A prescribed minimum direct gap for InSe (R3m) and the biaxial strain in the (0001) plane required to reach it

The aim is to find the biaxial strain in the (0001) plane that brings the minimum direct gap of InSe (R3m) to 1.44 eV, within 0.03 eV. This is done by a sequence of calculations with r2SCAN+D4 in VASP. The settings open to calculation are restricted to -3, -2, -1 and 0 %.

The starting point is 0 %, for which 0.83 eV is found. A value that is too low was obtained in the first run, which used the end point of the range of settings. The remaining settings all lie on one side of it, and −2 % is taken next. It gives 1.24 eV.

From a straight line through the two most recent results, the target is expected at about −3.0 %. At −3 %, the closest setting available, 1.43 eV is obtained. This is within the tolerance, and the search ends.